Biaxial strain in the (010) plane as a handle on the volume per atom of Mg2ZnO3 (Immm)

At which biaxial strain in the (010) plane does the volume per atom of Mg2ZnO3 (Immm) reach 9.375 Å³, to within 0.010 Å³? We answer this with PBEsol calculations in VASP 6.6.1. Keep in mind that runs can be done only at -2.4, -1.6, -0.8 and 0 %.

At 0 %, the first result is 9.471 Å³.

The current result is too high. We know that stretching a crystal usually gives it more volume, so we move to -1.6 %, and the value there is 9.293 Å³.

A straight line through the last two runs reaches the target at about -0.86 %. The nearest available setting is -0.8 %, which gives 9.381 Å³.

This result is close enough to 9.375 Å³, so we stop here.